Selecting the share of In replaced by Ga for a given lattice parameter c in ScInN2 (R-3m)

This section seeks the share of In replaced by Ga for which ScInN2 (R-3m) attains a lattice parameter c of 15.26 Å, allowing a deviation of 0.04 Å. The lattice parameter c is calculated with PET-OMAD-S using UPET. Runs were possible at 0, 33.3, 66.7 and 100 % only, and the discussion below is confined to these settings.

As a starting point, the calculation at 100 % gives 14.79 Å.

The value obtained at the extreme setting used first is too low. This leaves only the settings on one side to be examined, beginning with 33.3 %, for which the calculation gives 15.27 Å. With this result, the target of 15.26 Å is met within the tolerance, and the search concludes after two runs.